# Exercise: the biaxial strain in its plane that gives ZrSnN2Cl2 (single layer) a chosen film height

At what biaxial strain in its plane is the film height of ZrSnN2Cl2 (single layer) equal to 6.483 Å, within 0.010 Å? We answer with PBEsol runs in VASP 6.6.1. The available settings are limited to -2, -1, 0, +1 and +2 %.

We begin at 0 % and obtain 6.420 Å. One run below the target fixes no direction, so a second is made at -1 %, giving 6.479 Å. This lies within the tolerance, so the search ends after two runs.